Search over the biaxial strain in the (0001) plane for a target minimum direct gap in Al2AsP (P3m1)

We determine the biaxial strain in the (0001) plane at which the minimum direct gap of Al2AsP (P3m1) reaches 2.317 eV within 0.010 eV, using BLYP calculations in SIESTA 5.4.2. Crystal structures were relaxed beforehand with r2SCAN. Calculations are available only at the following settings: -0.75, 0, +0.75 and +1.5 %.

The first run, at 0 %, gives 2.417 eV. Too high. To determine the trend, a second run is made at +1.5 %, yielding 2.205 eV.

The linear estimate is +0.71 %. The nearest setting, +0.75 %, is calculated next and gives 2.322 eV. This agrees with the target within the tolerance. The search ends after three runs.